Tuning the maximum zone-centre phonon frequency without LO shift of CdAu3 (Cu3Au type) by varying the pressure

The task is to find the pressure that gives CdAu3 (Cu3Au type) a maximum zone-centre phonon frequency without LO shift of 149.7 cm⁻¹ within 2.0 cm⁻¹. Each run is a PBE calculation in VASP. We can run the calculations at 0, 3, 6 and 12 GPa and at no other setting.

A first calculation at 3 GPa returns 142.6 cm⁻¹. The result lies below the target, so a second point is needed to find the direction. At 0 GPa the value is 133.1 cm⁻¹. Drawing a straight line through the last two results gives roughly 5.2 GPa. The next run is at 6 GPa, the nearest available setting, and gives 151.0 cm⁻¹. That is within the tolerance, so the search stops here.